## Searching films that contain tellurium for a wanted ionisation energy

The task is to find a crystal among 12 films that contain tellurium whose ionisation energy is 5.32 eV. A deviation of 0.05 eV is allowed. We calculate one candidate after another with PW91 in GPAW. The structures used here come from an earlier relaxation with PBEsol. Earlier calculations give the band gap of every candidate. These values are listed below.

```json
[
  {"candidate": "Be3Te2O(110)", "crystal structure": "–", "film": "12 Å, O at the surface", "band gap (eV)": 0.7},
  {"candidate": "BaSrTe2(110)", "crystal structure": "–", "film": "10 Å, Sr at the surface", "band gap (eV)": 1.6},
  {"candidate": "Sc2GeTe3Se(100)", "crystal structure": "Imm2", "film": "14.3 Å", "band gap (eV)": 0.5},
  {"candidate": "BaPbTe2(110)", "crystal structure": "–", "film": "10 Å, Pb at the surface", "band gap (eV)": 0.9},
  {"candidate": "TeO2(001)", "crystal structure": "–", "film": "9 Å, Te at the surface", "band gap (eV)": 2.4},
  {"candidate": "ZnCd2Te3(11-20)", "crystal structure": "P3m1", "film": "6.7 Å", "band gap (eV)": 1.7},
  {"candidate": "GeTe(11-20)", "crystal structure": "R3m", "film": "4.2 Å", "band gap (eV)": 0.4},
  {"candidate": "TaBiTe4(100)", "crystal structure": "Pmn2_1", "film": "5.8 Å", "band gap (eV)": 0.3},
  {"candidate": "Zn6Te5Se(100)", "crystal structure": "C2", "film": "12.7 Å", "band gap (eV)": 1.7},
  {"candidate": "Zn2TeSe(11-20)", "crystal structure": "P3m1", "film": "8.3 Å", "band gap (eV)": 2.0},
  {"candidate": "SnPb2TeSe2(010)", "crystal structure": "Immm", "film": "13.1 Å", "band gap (eV)": 0.4},
  {"candidate": "Cs2TeI6(111)", "crystal structure": "Fm-3m", "film": "20.1 Å", "band gap (eV)": 1.3}
]
```

Earlier data on films that contain tellurium help here. In these, the ionisation energy is mostly higher where the band gap is larger. This tells us which candidate to try. The first candidate is GeTe(11-20). Its ionisation energy comes out as 4.47 eV. This is too low. So we pick a crystal with a larger band gap: BaSrTe2(110), with 1.6 eV. It gives 4.37 eV. The result for BaSrTe2(110) moved away from the target. This goes against the rule of thumb. So the band gap is not all that counts. We continue the search. We are below the target. Next is TeO2(001), with a larger band gap of 2.4 eV. Its result is 5.32 eV. This is the crystal we were looking for. The search stops here.